Search over biaxial strain in the (001) plane for a target strain normal to the plane of AlGa6InN8 (P-42m)

For AlGa6InN8 (P-42m), the biaxial strain in the (001) plane was sought at which the strain normal to the plane equalled -2.758 % to within 0.300 %. The strain normal to the plane was calculated with MACE-MPA-0+D3(BJ) using MACE. The calculations were restricted to -2.4, -1.2, +1.2 and +2.4 %, and no other settings were available.

At -1.2 %, the initial calculation yielded 1.357 %. The current value was too high, and because a crystal that is stretched in a plane usually gets thinner across it, the search turned to the side this implied. At +2.4 % the result was -2.885 %. This met the target of -2.758 % within the tolerance, and no further runs were made. Exactly -2.758 % would be reached, by interpolation between the runs, at about +2.29 %.